## Minimum direct gap of crystals that contain carbon: search for a target value

The aim is a crystal among 14 crystals that contain carbon whose minimum direct gap is 1.3 eV, within 0.1 eV. The minimum direct gap is obtained with G0W0@LDA in ABINIT for one candidate after another. The crystal structures were relaxed beforehand with PBE.

The table lists the known mean atomic mass of every candidate.

\begin{tabular}{lrr}
\hline
candidate & structure & mean atomic mass (u) \\
\hline
Al2CS & P3m1 & 24.51 \\
CaC2 & I4/mmm & 21.37 \\
BaC2 & I4/mmm & 53.78 \\
SiC & wurtzite & 20.05 \\
Y3C2I & P-3m1 & 69.61 \\
MgZrSeC & P3m1 & 51.63 \\
SnC & zinc blende & 65.36 \\
GeSiC2 & P-4m2 & 31.18 \\
SiPbC2 & P-4m2 & 64.83 \\
LiGaC & P6\_3/mmc & 29.56 \\
CaBe2CS & P3m1 & 20.43 \\
SiC2 & P3m1 & 17.37 \\
ZrCdSeC & P3m1 & 73.65 \\
Cs2PdC2 & P-3m1 & 79.25 \\
\hline
\end{tabular}

Earlier data on crystals that contain carbon show that the minimum direct gap is mostly smaller where the mean atomic mass is higher. This holds for crystals that contain carbon and directs the search.

For SiC2, the first candidate, the minimum direct gap comes out as 3.9 eV. The target lies below this value, so SiPbC2, at a higher mean atomic mass of 64.83 u, is calculated next: 1.5 eV. The last two results, joined by a straight line, point to a mean atomic mass of about 68.78 u. Y3C2I, at 69.61 u, is the closest left and gives 0.7 eV. A linear estimate from the last two results gives a mean atomic mass of about 66.02 u. Of the remaining candidates, SnC (65.36 u) is closest. It yields 1.2 eV. This crystal satisfies the target, and no further candidates are needed.